For Ba2ZrSnO6 (P4/mmm) we ask which strain along [001] under uniaxial stress gives a density of 6.78 g/cm³ within 0.01 g/cm³. The answer comes from a series of PBEsol calculations carried out in VASP. Only -1.5, 0, +1.5 and +3 % can be chosen as settings for a run.

We start at +3 % and obtain 6.61 g/cm³. The value so far is too low. Since stretching a crystal usually lowers its density, the next run uses +1.5 %, which gives 6.67 g/cm³. Fitting a straight line through the last two results gives about -1.3 %. The next run is at -1.5 %, as close as we can get, and it gives 6.78 g/cm³. This matches the target of 6.78 g/cm³ within the tolerance, so the search stops after three runs.